Search over strain along [11-20] under uniaxial stress for a specified density of Bi2Te3 (R-3m)

The task is to find the strain along [11-20] under uniaxial stress at which the density of Bi2Te3 (R-3m) reaches 7.35 g/cm³, to within 0.01 g/cm³. Calculations with rev-vdW-DF2 in CP2K 2026.2 are used to answer it. Calculations can only be run at the following settings: -3, -1.5, 0, +1.5 and +3 %.

We began at 0 %, which gives 7.38 g/cm³. The result stands too high, and stretching a crystal usually lowers its density. On that basis +3 % is chosen next and gives 7.32 g/cm³. The last two runs, joined by a straight line, point to about +1.5 %. The run at +1.5 %, the nearest available, gives 7.35 g/cm³. That lies within tolerance, and no further runs are needed.